**A step-by-step screen of crystals of 5 elements for a wanted elastic constant C44**

Our question is which of 12 crystals of 5 elements has an elastic constant C44 of 70 GPa, allowing a tolerance of 3 GPa. We calculate the elastic constant C44 with SevenNet-0 in SevenNet, one candidate after another.

We can draw on earlier calculations here, since they give the formation energy of every candidate. The table that follows summarizes them.

```
candidate       structure  formation energy (eV/atom)
ZnCdSiGeO6             R3                      -1.786
CaLaTiAlO6          F-43m                      -3.235
Lu3ScAl2Ga2O12         R3                      -3.024
Mn2NiCuBiSb         P-4m2                       0.044
Ti2V2Mn2FeCo         P4mm                      -0.334
Li2Ta3NbAg2O12         R3                      -2.307
MgSc4ZnN4F4         F-43m                      -2.127
BaSrTiNbO6         P4/mmm                      -2.979
GaInCuAgO4           P3m1                      -1.178
Rb2ZnSeSO6           R-3m                      -1.444
MgZrCdGeO6             R3                      -2.243
Rb2PbSeSO6           R-3m                      -1.447
```

For crystals of 5 elements, earlier results suggest that a higher formation energy usually goes together with a lower elastic constant C44. This gives us a useful hint about which candidate to try next. For Lu3ScAl2Ga2O12, the first candidate, the result is 75 GPa. To bring the value down toward the target, we pick a crystal with a higher formation energy, namely BaSrTiNbO6 with -2.979 eV/atom. It yields 71 GPa. That is close enough to 70 GPa, which makes this crystal the one we wanted. We needed two runs to find it.